At which share of Br replaced by Cl does the volume per atom of Cs2SnPbBr6 (Fm-3m) reach 36.639 Å³, within 0.200 Å³? r2SCAN calculations in GPAW 26.7.0 are used to find out. Runs are available only at 0, 33.3, 66.7, 83.3 and 100 %.

The search starts at 100 %, where the value is 35.297 Å³. A run at one limit of the range gave a value that is too low. The search can only move inward from there. Next comes 83.3 %, with a result of 36.188 Å³.

Moving on in the same direction to 66.7 % gives 37.061 Å³. Neither 66.7 % nor 83.3 % gives a result within the tolerance, although the target of 36.639 Å³ falls between them. These are neighbouring settings, so no other choice remains. The closest result is 37.061 Å³, for 66.7 %, and a straight line between the two points reaches the target at about 75 %.